Which of these 13 crystals of three elements has a formation energy of -0.5986 eV/atom, within 0.0800 eV/atom? I calculated the formation energy one candidate at a time with LDA in CP2K 2026.2.

Here is the known mean atomic mass for every candidate:

```
candidate  structure  mean atomic mass (u)
GeSnTe2       P4/mmm                   112
MgSiP2        Pna2_1                    29
BSbP2           P3m1                    49
Zr5C2N3         R-3m                    52
Ga2CdO4       spinel                    45
In4Se3S        Pm-3m                    91
Bi4Te3Se3         Cm                   146
Al3P2N          Imm2                    26
ZrTiN2            Cm                    42
Cd2TeS            Cm                    96
In2SeS        P2_1/m                    85
VCdO3           Cmcm                    42
CdSnSb2        I-42d                   119
```

For crystals of three elements, previous results show the formation energy is mostly higher where the mean atomic mass is higher. We use this to pick the next candidate.

Ga2CdO4 goes first and comes out at -1.8815 eV/atom. Too low. Going to a higher mean atomic mass, I picked Cd2TeS (96 u), which gives -0.5001 eV/atom. A linear estimate from the two most recent results suggests a mean atomic mass of approximately 92 u. The nearest remaining candidate is In4Se3S, with 91 u, which yields -0.4790 eV/atom. Against the rule of thumb, In4Se3S moved away from the target. Mean atomic mass is a guide, not the whole story. Since the value was above the target, we chose a crystal with a lower mean atomic mass. The choice was In2SeS, at 85 u, which gave -0.5559 eV/atom. That matches the target of -0.5986 eV/atom, and the search is done after four runs.